The task is to find which of 10 crystals of two elements has an effective hole mass of 1.3 mₑ, within 0.1 mₑ. Single-candidate runs with r2SCAN in GPAW 26.7.0 are used. The candidates and their band gap, taken from earlier calculations:

| candidate | structure | band gap (eV) |
|---|---|---|
| PbS | P6_3/mmc | 1.68 |
| RbH | rock salt | 3.32 |
| CaS | rock salt | 2.84 |
| ZnS | P3m1 | 2.72 |
| HgTe | P3_221 | 0.92 |
| PbCl2 | P4_2/mnm | 3.42 |
| Ga3Ru | P4_2/mnm | 0.57 |
| AlP | wurtzite | 2.31 |
| V2O5 | Pmmn | 2.05 |
| RbBr | rock salt | 4.89 |

In earlier results for crystals of two elements, band gap and effective hole mass mostly rise together, with a larger band gap corresponding to a larger effective hole mass. Candidates are chosen accordingly.

First, RbH is calculated, giving 1.0 mₑ. The result is too low. PbCl2, with a larger band gap of 3.42 eV, follows and gives 1.3 mₑ. With a deviation from 1.3 mₑ inside the tolerance, this crystal is the one sought.